Goal: find which of 10 crystals that contain zinc has a maximum zone-centre phonon frequency without LO shift of 616 cm⁻¹, within 20 cm⁻¹. We calculate the maximum zone-centre phonon frequency without LO shift one candidate at a time with MACE-MPA-0 in MACE.

Each candidate's volume per atom is known from previous calculations and listed below.

```json
[
  {"candidate": "ZnBeS2", "structure": "P-6m2", "volume per atom (Å³)": 17.78},
  {"candidate": "ZnBeS2", "structure": "P-4m2", "volume per atom (Å³)": 17.20},
  {"candidate": "TiZn2SnO6", "structure": "C2/m", "volume per atom (Å³)": 12.65},
  {"candidate": "CaZn3S4", "structure": "Amm2", "volume per atom (Å³)": 23.88},
  {"candidate": "Zn3Au", "structure": "Cu3Au type", "volume per atom (Å³)": 15.36},
  {"candidate": "MgZn5O6", "structure": "Cm", "volume per atom (Å³)": 12.37},
  {"candidate": "ZnIn2SnO6", "structure": "R3", "volume per atom (Å³)": 12.51},
  {"candidate": "Zn3HgSeS3", "structure": "P3m1", "volume per atom (Å³)": 22.67},
  {"candidate": "Zn2HgTe3", "structure": "I2_12_12_1", "volume per atom (Å³)": 28.29},
  {"candidate": "ZnSiN2", "structure": "P-6m2", "volume per atom (Å³)": 10.46}
]
```

For crystals that contain zinc, past results show volume per atom and maximum zone-centre phonon frequency without LO shift mostly moving in opposite directions: a larger volume per atom, a lower maximum zone-centre phonon frequency without LO shift. That steers the search. We started with MgZn5O6. Its maximum zone-centre phonon frequency without LO shift comes out at 539 cm⁻¹. That falls short. Trying a smaller volume per atom with ZnSiN2 (10.46 Å³) gives 622 cm⁻¹. So this crystal is the one the search was after. Done after two runs.